## Picking one of the films that contain germanium by its electron affinity

The task is to find, among 10 films that contain germanium, a crystal whose electron affinity is 5.17 eV to within 0.08 eV. Each candidate is calculated in turn with LDA, using VASP. The following table shows the mean nearest-neighbour distance for each candidate, as obtained in earlier calculations.

| candidate | crystal structure | film | mean nearest-neighbour distance (Å) |
|---|---|---|---|
| Ge3S2O4(101) | – | 7 Å, S at the surface | 1.94 |
| SiGeSnN4(010) | P2_1/m | 4.7 Å | 1.77 |
| Mg2Ge(110) | antifluorite | 9.0 Å | 2.69 |
| Si2GeN4(010) | P2_1/m | 4.4 Å | 1.69 |
| Ge2Sb2Se5(010) | Cm | 8.4 Å | 2.60 |
| Ti2Ni2SiGe(100) | Pmn2_1 | 3.6 Å | 2.31 |
| SiGeO4(100) | P-42_1m | 8.5 Å | 1.76 |
| GeO2(101) | rutile | 4.8 Å | 1.74 |
| MgGeN2(100) | Pna2_1 | 8.2 Å | 1.84 |
| GeSn2C(11-20) | R3m | 7.7 Å | 2.26 |

Earlier results for films that contain germanium show that those with a larger mean nearest-neighbour distance mostly have a smaller electron affinity, and we use this to guide the choice of candidates.

1. The calculation for MgGeN2(100), our first candidate, yields 3.74 eV.
2. That falls short of the target, so we move to Si2GeN4(010), which has a smaller mean nearest-neighbour distance of 1.69 Å. The calculation gives 5.46 eV.
3. A straight line through the last two results puts the target at a mean nearest-neighbour distance of about 1.72 Å. Nearest remaining: GeO2(101) (1.74 Å), which gives 5.16 eV.

That makes this crystal the one sought, and no further candidates need to be checked.